## Adjusting biaxial strain in the (100) plane to set the mean nearest-neighbour distance of SnPb4Te5 (C2/m)

The question is at which biaxial strain in the (100) plane the mean nearest-neighbour distance of SnPb4Te5 (C2/m) equals 3.180 Å, to within 0.001 Å. It is answered by PBEsol calculations carried out in VASP. Runs are available only at the following settings: -0.5, 0, +0.5 and +1 %.

Starting at 0 %, the result is 3.186 Å.

Because stretching a crystal usually moves its atoms apart, and the value obtained so far is too high, the search moves to -0.5 %. This run gives 3.180 Å. This meets the target within the tolerance, which concludes the search.